### SnSiO4 (Cmmm): steering its in-plane stress with the biaxial strain in the (010) plane

For SnSiO4 (Cmmm), the goal is an in-plane stress of 3.99 GPa, with a tolerance of 0.70 GPa. The setting to vary is the biaxial strain in the (010) plane, and each run is a PBEsol calculation in VASP. The available runs cover -1, -0.5, +0.5 and +1 % and nothing in between.

The search opens at +1 %, where the result is 6.89 GPa. The value so far is too high. Since more stretching needs more tensile stress, the next setting to try is +0.5 %, which gives 3.55 GPa. This result falls inside the tolerance, and the search stops here. An interpolation between the runs places exactly 3.99 GPa near +0.566 %.